### Locating the biaxial strain in the (0001) plane at which ZrWC2 (P-6m2) attains a required volume per atom

The aim here is to find the biaxial strain in the (0001) plane for which ZrWC2 (P-6m2) has a volume per atom of 12.125 Å³, to within 0.040 Å³. Calculations were carried out with CP2K at the PBE level. Runs are available at -2, -1, 0, +1 and +2 % and at no other settings.

The first run, at 0 %, gives 11.738 Å³.

Given that stretching a crystal usually gives it more volume, and that the value found so far is too low, the search continues at +2 %. The result there is 12.137 Å³. This lies within the tolerance, and the search ends here.